For BeTe (zinc blende), I look for the shear strain between [110] and [001] at which the band gap comes to 2.64 eV, within 0.02 eV, using MGGAC in VASP. The structures come from an earlier relaxation with r2SCAN, not with the method used here. I can run the calculations at 0, +2.25, +4.5 and +6.75 % and at no other settings.

Starting at 0 %, I get a value of 2.91 eV.
The first run was made at an extreme of the available settings, and the value obtained was too high. Only the settings on one side therefore remain, and +2.25 % is taken next. It gives 2.80 eV.
The linear estimate from the last two runs puts the target at about +5.5 %. At +4.5 %, the closest setting I can use, the value is 2.65 eV.
This lies within the tolerance, so I stop the search.